This search looks for the biaxial strain in the (100) plane at which the density of ZnCu2GeSe4 (I-42m) comes to 5.496 g/cm³, within 0.007 g/cm³. Each run uses HSE06 in the unnamed plane-wave code. Only the values -1, 0, +1 and +2 % can be sampled in the calculations.

At 0 %, the first run gives 5.454 g/cm³. The value so far is too low. We know that stretching a crystal usually lowers its density. The next run therefore used -1 %. It gave 5.500 g/cm³.

This result lies close enough to the target of 5.496 g/cm³. The search stops after two runs. The runs, interpolated, place an exact 5.496 g/cm³ at about -0.91 %.